Here the task is to find, among 15 crystals of space group Pm, a crystal whose effective electron mass is 1.62 mₑ, with a tolerance of 0.06 mₑ. Each candidate is calculated separately with r2SCAN+rVV10, running the unnamed code.

Here is the band gap of each candidate, as found in earlier calculations.

```
candidate    band gap (eV)
GaIn3Se3S             0.94
GeSnTeSe              0.58
ZnGeSn2O4             0.49
AlGa2SbAs2            0.66
Th2SeS5               1.85
Ge4Se3S               1.13
CrMoO6                2.25
Al2Bi2Te3S3           0.66
CrWO6                 2.15
Ba4Cl5F3              5.72
Ge4Te2SeS             0.87
CdSn5S6               0.72
CrTeO6                1.36
AlGa4In3P8            1.59
SrPb3O4               2.22
```

Among crystals of space group Pm, a larger band gap has mostly gone with a larger effective electron mass in earlier results, so I let that steer the search.

I start with AlGa2SbAs2, whose effective electron mass comes out at 0.08 mₑ. The result is too low. The next candidate should have a larger band gap, so I take CrMoO6, with 2.25 eV, and obtain 5.16 mₑ. Drawing a straight line through the two latest points, I expect the target at a band gap of about 1.14 eV. I take Ge4Se3S, at 1.13 eV, the nearest one left, and obtain 0.27 mₑ. A linear estimate from the last two runs gives a band gap of about 1.44 eV. The closest candidate still available is CrTeO6, at 1.36 eV, and it comes out at 0.98 mₑ. That is too low, so I turn to a crystal with a larger band gap: CrWO6, at 2.15 eV. It gives 1.65 mₑ. The result lies within the tolerance of the target, which makes this the crystal I wanted.